Searching films with (0001) faces for a target ionisation energy

The aim is to find, among 10 films with (0001) faces, a crystal whose ionisation energy comes to 6.75 eV within 0.10 eV. The ionisation energy of one candidate at a time is calculated with LDA in GPAW 26.7.0. The table below shows the mean nearest-neighbour distance of every candidate, as known from earlier calculations.

```
candidate     crystal structure    film  mean nearest-neighbour distance (Å)
Ga2O3(0001)                R-3c   6.7 Å                                 1.88
Na3Bi(0001)            P6_3/mmc  19.2 Å                                 3.09
LuOF(0001)                 R-3m  12.4 Å                                 2.22
GeS2(0001)               P3_221   9.2 Å                                 2.17
Bi(0001)                   R-3m   3.8 Å                                 3.05
KMo3S3(0001)             P6_3/m   4.4 Å                                 2.48
GeO2(0001)               P3_121   9.4 Å                                 1.75
Te(0001)                 P3_121  11.9 Å                                 3.02
Ge3N4(0001)              P6_3/m   7.7 Å                                 1.80
In2S3(0001)                R-3c   5.8 Å                                 2.43
```

Earlier results for films with (0001) faces show that those with a larger mean nearest-neighbour distance mostly have a lower ionisation energy, and this guided the choice of candidates.

For Na3Bi(0001), the first crystal tried, the result is 3.01 eV.

Being below the target, this calls for a smaller mean nearest-neighbour distance. The next candidate is therefore Ga2O3(0001), whose mean nearest-neighbour distance of 1.88 Å leads to 7.74 eV.

A straight line through the last two results puts the target at a mean nearest-neighbour distance of about 2.13 Å. Of the candidates left, GeS2(0001) comes closest, with 2.17 Å, and gives 6.77 eV.

This crystal is the one that was looked for, and the search stopped here.